We want the share of S replaced by Te at which the lattice parameter a of Zn6SeS5 (P-4m2) reaches 3.81 Å, within 0.02 Å, and we find it with PBEsol calculations in the unnamed plane-wave code. Here the calculations cover 0, 40, 60, 80 and 100 % and no other settings.

Running first at 40 %, we get 4.00 Å. That lands above the target. To see which way to go, we run a second time at 60 % and get 4.08 Å. We move away from the target with that step. So we turn around and try 0 %, which gives 3.82 Å. We are within the tolerance now, so we can stop. In total it takes three runs.